The band gap of crystals of two elements: a search for a set value

Here we have 15 crystals of two elements. We want one whose band gap is 3.4 eV, give or take 0.1 eV. The runs use HSE06 in VASP, one candidate at a time. We did not relax the structures again. They had been relaxed with PBEsol before. The table gives the known mean atomic mass of each candidate.

```
candidate	mean atomic mass (u)
SiGe (wurtzite)	50.36
PtO2 (Pnnm)	75.69
HgS (rock salt)	116.33
CdS (wurtzite)	72.23
Si2Ge (Imma)	42.93
BAs (wurtzite)	42.87
CdAs (Pbca)	93.67
LaSe (rock salt)	108.94
Na2O (antifluorite)	20.66
CsSn (Cmcm)	125.81
InAs (NiAs type)	94.87
K2O (antifluorite)	31.40
WO3 (Pbcm)	57.96
ZnSb (Pbca)	93.57
TiO2 (rutile)	26.62
```

Among crystals of two elements, a higher mean atomic mass mostly goes with a smaller band gap. Earlier results show this. It guides our choice.

1. Our first choice is BAs. The calculated band gap is 1.8 eV.
2. The value is below the target. Next comes Na2O, whose mean atomic mass is lower at 20.66 u. The result is 3.4 eV.

This crystal meets the target of 3.4 eV. The search ends after two runs.